Calculations (PBEsol, Quantum ESPRESSO 7.5) are used to find at which biaxial strain in the (0001) plane the density of HfCd2 (P6_3/mmc) equals 11.21 g/cm³, to within 0.03 g/cm³. Only the settings -2, -1, 0, +1 and +2 % are available for calculation.

The search begins at -2 %, which gives 11.36 g/cm³. Because stretching a crystal usually lowers its density, and the value obtained so far is too high, the search was moved to 0 %. This run gave 11.08 g/cm³. The last two runs, joined by a straight line, put the target near -0.9 %. At -1 %, the nearest available setting, 11.22 g/cm³ is obtained. The value is within the tolerance, and the search was stopped here, after three runs.

The runs described above are tabulated below in order of execution.

| strain (%) | density (g/cm³) |
|---|---|
| -2 | 11.36 |
| 0 | 11.08 |
| -1 | 11.22 |